The aim is to find the share of S replaced by Te for which In2S3 (Imm2) has a maximum zone-centre vibration frequency of 326.45 cm⁻¹, with a tolerance of 0.70 cm⁻¹. Each run is a calculation with PBEsol in the unnamed code. Results can be looked up for the settings 0, 33.3, 50 and 83.3 %, but not for any intermediate setting.

Starting at 33.3 %, we obtain 328.63 cm⁻¹.

Too high. Since one point says nothing about the direction, we make a second run at 83.3 %, which gives 317.54 cm⁻¹.

A linear estimate from the last two runs puts the target near 43 %. We use the closest available setting, 50 %, and get 326.87 cm⁻¹.

That is close enough to the target of 326.45 cm⁻¹, and the search ends after three runs.